Finding a given band gap among crystals of space group R3

Goal: a band gap of 2.57 eV, within 0.09 eV, among 12 crystals of space group R3. Method PBE, program ABINIT, one crystal per run. From earlier calculations, mean nearest-neighbour distance is already available for each candidate:

```
candidate	mean nearest-neighbour distance (Å)
MgZnSiGeO6	1.863
Hf3Si3N8	1.808
ScGaIn2O6	2.045
Li2HfMoO6	1.948
AlIn3O6	2.016
ScAl5N6	1.918
ScIn3O6	2.125
Si3Ge3N8	1.775
Al5BN6	1.770
ZnCdSn2O6	2.084
NaLiZrMoO6	1.986
Li2BiAsO6	1.942
```

Guide for the search: in earlier results for crystals of space group R3, band gap mostly falls as mean nearest-neighbour distance rises, a larger mean nearest-neighbour distance going with a smaller band gap. Al5BN6 first. Result 4.26 eV. Too high, so the search moves to a larger mean nearest-neighbour distance. NaLiZrMoO6, with 1.986 Å, gives 2.52 eV. This crystal fits. No further candidates checked.